At which thickness of a film with (110) faces does the ionisation energy of InP (zinc blende) reach 5.63 eV, within 0.01 eV? Calculations with HSE06@PBE in GPAW answer this. A relaxation with PBE precedes these calculations and supplies the structures. The available runs use 4.2, 8.4, 12.6 and 16.9 Å, and nothing lies in between.

A first run at 16.9 Å returns 5.56 eV.

The search starts at the end of the available range, but the value there is too low. As a result, every remaining candidate lies on one side, and 8.4 Å comes next. It yields 5.63 eV. The result falls within the tolerance, which completes the search.